We looked for a density of 2.92 g/cm³, within 0.30 g/cm³, among 12 crystals that contain carbon. One candidate at a time was calculated with AM05 in VASP.

The candidates and their known mean atomic mass are listed below.

```
candidate,structure,mean atomic mass (u)
RuWCN,P6_3mc,78
Mg2Ag2CS,P4mm,51
Sc2GaC2,I4/mmm,37
SnC,zinc blende,65
Al2CO,P-6m2,20
HfNbC2,P4/mmm,74
Nb2GaC,P6_3/mmc,67
TiNbAsC,P4/mmm,57
Cd2C,antifluorite,79
CO2,P6_222,15
Ti2CO,R-3m,31
Sc2AlC2,I4/mmm,28
```

For crystals that contain carbon, earlier results indicate that the density is mostly higher where the mean atomic mass is higher. The choice of candidates follows this trend. The first calculation, for Nb2GaC, gave 7.79 g/cm³. To lower the result, the next candidate needed a lower mean atomic mass. Ti2CO, with 31 u, gave 5.24 g/cm³. Since the value was above the target, we chose a crystal with a lower mean atomic mass. The choice was CO2, at 15 u, which gave 3.00 g/cm³. It is therefore the crystal that was looked for. The search required three runs.